Tuning the volume per atom of Al3As2P (P3m1) by pressure

At which pressure does the volume per atom of Al3As2P (P3m1) come to 21.92 Å³, within 0.05 Å³? Calculations with SevenNet-l3i5 in SevenNet answer this. Runs are available only at the following settings: 0, 1, 2, 3 and 4 GPa.

The first calculation is done at 0 GPa and comes out at 22.48 Å³.

Going to 2 GPa is the natural next step, because the value is too high and pressure lowers the volume per atom. The run at 2 GPa gives 21.92 Å³. That is within the tolerance of the target, so the search ends after two runs in total.